The aim is to find the biaxial strain in the (111) plane at which Li2O (antifluorite) has a minimum direct gap of 5.356 eV, within 0.030 eV. The runs were made with PW91 in PySCF 2.15.1. All structures used here had first been relaxed with PBEsol. Runs are possible at -1.2, 0, +1.2 and +2.4 %, and not at any setting in between.

Starting at 0 %, the calculation gives 5.426 eV.

With the result too high and only one point so far, a second run at +1.2 % is needed. It yields 5.262 eV. Between 0 % and +1.2 %, two neighbouring settings, the result passes the target of 5.356 eV, yet neither run lands within the tolerance. The best available setting is 0 %, which gives 5.426 eV. Joining the two results with a straight line suggests about +0.5 %.